Using LAK in VASP 6.6.1, we searched among 13 crystals that contain scandium for one whose band gap is 3.60 eV, allowing a deviation of 0.10 eV, and calculated the candidates one by one. As a starting point, the mean nearest-neighbour distance of each candidate, obtained in earlier calculations, is given in the table below.

```
candidate   structure  mean nearest-neighbour distance (Å)
La2ScAlO6      P4/mmm                                2.092
Sc3InB          Pm-3m                                2.563
Sc2ZnSnN4          Pm                                2.074
LuScO3           P3m1                                2.168
ScGa3      Cu3Au type                                2.925
Sc3ZrN4         Pm-3m                                2.279
ScAlN2            R3m                                1.956
ScIr        CsCl type                                2.811
ScTaPb2O6        Pmm2                                2.062
Sc3TlB          Pm-3m                                2.561
ScHf5           P-62m                                3.173
Sc2InN3          C2/m                                2.268
ScTaO4           Cmmm                                2.010
```

The selection was guided by the trend seen earlier for crystals that contain scandium, in which a larger mean nearest-neighbour distance mostly comes with a smaller band gap.

For Sc3ZrN4, the first candidate, the band gap turned out to be 0.00 eV. That was lower than wanted, so the search continued with ScAlN2, which has a smaller mean nearest-neighbour distance at 1.956 Å. Its result was 3.59 eV. That matches the target of 3.60 eV, and the search was complete.